**Dependence of the density of NiRuSi4 (R-3m) on pressure**

The aim is to find the pressure at which the density of NiRuSi4 (R-3m) reaches 5.636 g/cm³, within 0.020 g/cm³. This is determined by calculations with PET-OMat-S in UPET 0.3.1. Calculations can be carried out only at the following settings: 0, 3, 6 and 12 GPa.

The search begins at 0 GPa, where the result is 5.251 g/cm³. At this stage the result was too low. It is known that pressure raises the density. Accordingly, the search moved to 3 GPa, where the calculated value was 5.355 g/cm³. The straight line through the two most recent points crosses the target at about 11.1 GPa. A run at 12 GPa, the nearest available setting, gives 5.622 g/cm³. This result lies within the tolerance, and the search ended.